Which of 13 crystals that contain fluorine has a band gap of 5.86 eV, within 0.30 eV? The band gap is calculated with PW91 in GPAW 26.7.0, one candidate at a time. All structures were first relaxed with PBEsol. The calculations here used those structures.

For all candidates, the mean atomic mass is known in advance. It is given below.

```
candidate,mean atomic mass (u)
BaCaF4 (R-3m),42.2
ScF3 (R-3c),25.5
SrCaF4 (R-3m),33.9
Cu2PF (R-3m),44.3
AgGeF6 (P-1),36.8
AlF3 (R-3c),21.0
LuSeF (R-3m),91.0
Sr3PbF8 (C2/m),51.8
GaF3 (R-3c),31.7
NaLi2F3 (P-3m1),15.6
LuTeF (R-3m),107.2
InF3 (R-3c),43.0
RbMgCuF4 (P4/mmm),35.6
```

The choice follows a trend seen in earlier results for crystals that contain fluorine. Those with a higher mean atomic mass mostly have a smaller band gap.

1. The search begins with InF3, which gives a band gap of 4.13 eV.
2. This is too low. So a crystal with a lower mean atomic mass is next: ScF3, with a mean atomic mass of 25.5 u. It gives 6.06 eV.

This meets the target of 5.86 eV, so the search ends here.